### Identification of a crystal with a specified minimum optical phonon frequency among crystals of four elements

Calculations with PET-OMat-S in UPET were run one candidate at a time to find which of 11 crystals of four elements gives a minimum optical phonon frequency of 121 cm⁻¹ within 2 cm⁻¹.

Previously calculated bulk moduli of the candidates are listed below.

| candidate | bulk modulus (GPa) |
|---|---|
| CrW2MoN4 (Cm) | 341.1 |
| Ti3Ta2NbC6 (C2/m) | 271.6 |
| BaSrCd4Sb4 (P2/m) | 35.6 |
| MnZnSeS (R3m) | 68.6 |
| YMgInAu (F-43m) | 65.5 |
| AlCuW2O8 (C2/c) | 155.1 |
| Ti5TaSi2C4 (P-3m1) | 192.7 |
| V2Co3PtSi2 (Pm) | 170.1 |
| LiFeAsO4 (Pnma) | 78.3 |
| Hf2Pt2SeS7 (Cm) | 42.2 |
| Mg2HgSe2S (I-4m2) | 46.7 |

Earlier results for crystals of four elements showed that those with a higher bulk modulus mostly had a higher minimum optical phonon frequency. This trend was used to choose the next candidate.

V2Co3PtSi2 was calculated first. Its minimum optical phonon frequency came out at 72 cm⁻¹. To bring the value up, a higher bulk modulus was needed. Ti3Ta2NbC6, at 271.6 GPa, was calculated and returned 120 cm⁻¹. This crystal fulfilled the target, 121 cm⁻¹, and the search ended after two runs.